Our task is to find, among 12 crystals of two elements, a crystal whose density equals 6.389 g/cm³ within 0.400 g/cm³. Calculations with PBEsol in Quantum ESPRESSO 7.5 are carried out for one candidate at a time. The table below gives the mean atomic mass of every candidate, which is known beforehand.

| candidate | structure | mean atomic mass (u) |
|---|---|---|
| Hf2Ga | I4/mcm | 142 |
| VGa2 | P6_222 | 63 |
| Ru2P3 | P6_3/mmc | 59 |
| BP | WC type | 21 |
| AgPt | CsCl type | 151 |
| Li3Sb | Fm-3m | 36 |
| NbMo | Cmmm | 94 |
| Mg3Sb2 | P-3m1 | 63 |
| CrF2 | P2_1/c | 30 |
| Si9Sn | R3m | 37 |
| Nb5S4 | I4/m | 66 |
| NaPb | CsCl type | 115 |

Among crystals of two elements, a higher mean atomic mass has mostly gone together with a higher density in earlier results. We use this tendency to choose among the candidates. The first candidate is Si9Sn. Its density comes out as 2.902 g/cm³. This is too low, so a crystal with a higher mean atomic mass is taken next: Nb5S4, with a mean atomic mass of 66 u. It gives 6.516 g/cm³. The result matches the target of 6.389 g/cm³ within the tolerance, so this is the crystal we were looking for.